## A search of crystals of two elements by density

I used PBE in CP2K to find which of 14 crystals of two elements reaches a density of 9.072 g/cm³. The tolerance was 0.300 g/cm³, and each run covered one candidate. This table lists the known mean atomic mass of every candidate.

```
candidate	structure	mean atomic mass (u)
CdTe	P3_121	120
TiMo3	R-3m	84
YHg	CsCl type	145
Ta2Se5	Cmmm	108
NaCl	rock salt	29
Ge11Pb	P3m1	84
AgRu3	I4/mmm	103
Nb6C5	C2/m	56
IrRu5	R32	116
V2Se5	Cmmm	71
ZnAg3	Cmmm	97
SrSe	rock salt	83
FeCo	CsCl type	57
Hf2S	P6_3/mmc	130
```

Earlier results for crystals of two elements show that those with a higher mean atomic mass mostly have a higher density. I used that to choose among the candidates. The search began with V2Se5. That gives 4.487 g/cm³. That is too low. So the next candidate has a higher mean atomic mass: IrRu5, at 116 u. It gives 13.906 g/cm³. The linear estimate from the last two results points to a mean atomic mass near 93 u. The closest remaining candidate is ZnAg3, with 97 u. Its result is 9.438 g/cm³. The result is above the target. I moved to a crystal with a lower mean atomic mass, TiMo3 with 84 u. It comes out at 8.786 g/cm³. This is the one. The search among the crystals stops here.